**Setting the density of YCuSO (Pmm2) by biaxial strain in the (001) plane**

The goal is the biaxial strain in the (001) plane at which YCuSO (Pmm2) has a density of 4.81 g/cm³, to within 0.01 g/cm³. Each run uses r2SCAN in VASP. The choice of setting is limited to 0, +0.8, +1.6 and +2.4 %.

The first run, at 0 %, gives 4.87 g/cm³. Current value: too high. Because stretching a crystal usually lowers its density, we move to +1.6 %. Result: 4.81 g/cm³. This is within the tolerance. The search ends.